Tuning the mean nearest-neighbour distance of Na3PS4 (P-42_1c) by pressure

Using LDA in VASP, we look for the pressure at which the mean nearest-neighbour distance of Na3PS4 (P-42_1c) comes to 2.294 Å, with a tolerance of 0.003 Å. Our runs are limited to the settings 0, 1.5, 3 and 6 GPa.

The first run, at 0 GPa, gives 2.325 Å. So far the result is too high. We know that pressure usually brings the atoms closer together. This points to 1.5 GPa, which yields 2.309 Å.

A linear estimate from the last two points puts the target at about 2.9 GPa. The closest setting available is 3 GPa, and it yields 2.295 Å. The search stops here, with three runs in total, because this value matches 2.294 Å closely enough.

To keep track of the steps, the table below sets out every run in the order in which it happens.

```
pressure (GPa)  mean nearest-neighbour distance (Å)
0                                             2.325
1.5                                           2.309
3                                             2.295
```